## The mean nearest-neighbour distance of SnSe (single layer) as a function of biaxial strain in its plane

This exercise finds the biaxial strain in its plane giving SnSe (single layer) a mean nearest-neighbour distance of 2.7111 Å, within 0.0007 Å. All runs are PBE calculations in VASP 6.6.1. The choice of settings is limited to 0, +1.2, +2.4 and +4.8 %.

At 0 %, the first calculation yields 2.7244 Å.

The first result, taken at an end of the range, was too high. This leaves only one direction open. Running with +1.2 % gives 2.7211 Å.

The linear estimate from the last two runs is about +4.8 %. We use the closest setting, +4.8 %, and get 2.7108 Å.

This meets the target of 2.7111 Å within the tolerance, and the search stops.